### Search among indium vacancies for a target defect formation energy

The task is to find which of 9 indium vacancies has a defect formation energy of 5.67 eV, to within 0.09 eV. The defect formation energy is calculated for one candidate at a time with PET-OMat-S in UPET.

The outward shift of the neighbours of each candidate is known from earlier calculations and is listed below.

| candidate | crystal structure | defect | mean outward shift of neighbours (Å) |
|---|---|---|---|
| Sc2InN3 | Immm | In vacancy, cell of 29 atoms | 0.10 |
| InAlN2 | P3m1 | In vacancy (site 1 of 3), cell of 35 atoms | 0.10 |
| AlIn3AsP3 | Pm | In vacancy (site 1 of 3), cell of 31 atoms | −0.17 |
| AlInSbAs | Pmm2 | In vacancy, cell of 31 atoms | −0.37 |
| Al3InP4 | P-43m | In vacancy, cell of 31 atoms | −0.16 |
| ScIn2N3 | Cmc2_1 | In vacancy (site 1 of 2), cell of 23 atoms | 0.20 |
| In3AsP2 | P3m1 | In vacancy (next to 4 P), cell of 23 atoms | −0.09 |
| ZnIn2O4 | spinel | In vacancy, cell of 27 atoms | 0.20 |
| Al3In5N8 | Cm | In vacancy (site 3 of 5), cell of 31 atoms | 0.17 |

The selection draws on earlier results for indium vacancies, in which a larger outward shift of the neighbours has mostly been accompanied by a higher defect formation energy. Starting with the In vacancy in Sc2InN3, the defect formation energy comes out at 4.19 eV. The value falls short of the target. We therefore moved to the In vacancy in ScIn2N3, whose outward shift of the neighbours is larger at 0.20 Å, and obtained 6.19 eV. From the last two results, a linear estimate puts the target at an outward shift of the neighbours of roughly 0.17 Å. Among those left, the In vacancy in Al3In5N8 is nearest with 0.17 Å. It yielded 5.72 eV. That matches the target of 5.67 eV, so this is the crystal being looked for.